**Search of crystals that contain beryllium for a target density**

Candidates: 10 crystals that contain beryllium. The density of each is calculated in turn with r2SCAN+D3(BJ) in GPAW until one reaches 2.458 g/cm³ within 0.100 g/cm³. The candidates and their known mean atomic mass values are as follows.

```
candidate            mean atomic mass (u)
ZnBeTeSe (Pmm2)                        70
Be4IBr6Cl (Pm)                         56
BeCl2 (CdI2 type)                      27
Be2C (antifluorite)                    10
ZnBeO2 (P3m1)                          27
BeCd2Se3 (P3m1)                        78
CaBe2P2 (P-3m1)                        24
BeBr2 (Ibam)                           56
BeTe (rock salt)                       68
LiBeBi (P6_3/mmc)                      75
```

Among crystals that contain beryllium, mean atomic mass and density mostly rise together in earlier results: a higher mean atomic mass goes with a higher density. The search uses this.

The first candidate is BeCl2, with a density of 2.582 g/cm³. The result is above the target, so the next candidate has a lower mean atomic mass: CaBe2P2, at 24 u. It gives 2.522 g/cm³. The target of 2.458 g/cm³ is met by this crystal, and the search stops here.